**A target estimated Vickers hardness among crystals that contain phosphorus**

We now seek, among 12 crystals that contain phosphorus, a crystal with an estimated Vickers hardness of 7.6 GPa, allowing 0.2 GPa. The estimated Vickers hardness is obtained with PET-OMat-S in UPET for one candidate after another.

Previous calculations provide the bulk modulus for all candidates. They are shown in the table that follows.

| candidate | structure | bulk modulus (GPa) |
|---|---|---|
| AlGa3In4As4P4 | P1 | 60.1 |
| In4SbP2N | P-4m2 | 59.4 |
| Al7As3P4 | R3m | 74.9 |
| Ga2In3As3P2 | R3m | 54.8 |
| GaIn2AsP2 | Cc | 58.5 |
| Al3GaB2As4P2 | Cm | 85.5 |
| Ga4SbP3 | P-43m | 63.7 |
| GaInBP3 | Imm2 | 87.8 |
| In4SbPN2 | Cm | 61.4 |
| GaB2PN2 | P3m1 | 180.8 |
| Al8SbAs2P5 | R3m | 71.6 |
| B3SbAsP | P3m1 | 121.6 |

The choice is guided by what earlier results show for crystals that contain phosphorus: a higher bulk modulus usually comes with a higher estimated Vickers hardness.

The search starts with Ga2In3As3P2. Its estimated Vickers hardness is 4.5 GPa.

This is too low, so the next candidate should have a higher bulk modulus: GaInBP3, with a bulk modulus of 87.8 GPa. It gives 7.4 GPa.

Since the result is within the tolerance, the search has found its crystal.